**Adjusting strain along [0001] under uniaxial stress to reach a target uniaxial stress in GaInSbP (R3m)**

At which strain along [0001] under uniaxial stress does the uniaxial stress of GaInSbP (R3m) reach -1.8 GPa, within 0.2 GPa? Calculations with PBEsol in VASP 6.6.1 answer the question. Calculations are available only at -1.6, -0.8, +0.8 and +1.6 %.

The calculation at +0.8 %, the first in the series, gives 0.8 GPa. The value found up to this point is too high. More stretching needs more tensile stress, so the search moves to -0.8 %, where the result is -0.8 GPa. The last two runs, joined by a straight line, point to about -1.80 %. The nearest setting on offer is -1.6 %. It gives -1.7 GPa. The result is within the tolerance, and with that the search is complete after three runs.